## Tuning the band gap of Si4GeSnN8 (Pm) through the biaxial strain in the (001) plane

Here is our question. At which biaxial strain in the (001) plane does the band gap of Si4GeSnN8 (Pm) reach 2.567 eV, within 0.005 eV? We answer it with PBE calculations in VASP 6.6.1. Only the following settings can be chosen for a run: -0.5, 0, +0.5 and +1 %.

We begin at -0.5 %. The first run gives 2.628 eV. The first run sat at one end of the range of settings, and its result came out too high. That leaves settings on one side only. The next run, at 0 %, gives 2.602 eV. From the last two runs, a linear estimate gives about +0.67 %. The nearest available setting is +0.5 %. It yields 2.566 eV. The result is close enough to the target of 2.567 eV. We can stop the search now.